At which thickness of a film with (010) faces does the band gap of Ge2TeS (Cm) come to 1.142 eV, within a tolerance of 0.010 eV? To answer this, a series of PBE calculations was run in CP2K 2026.2. Calculations are available only at 4, 8.1, 12.1 and 16.1 Å, so the answer can be given only in terms of these settings.

The first setting tried is 12.1 Å, which gives 1.018 eV.

This value is below the target, and to find out which way to proceed a second run is made at 4 Å, which gives 1.138 eV.

This lies within the tolerance of the target, and the search therefore ends here.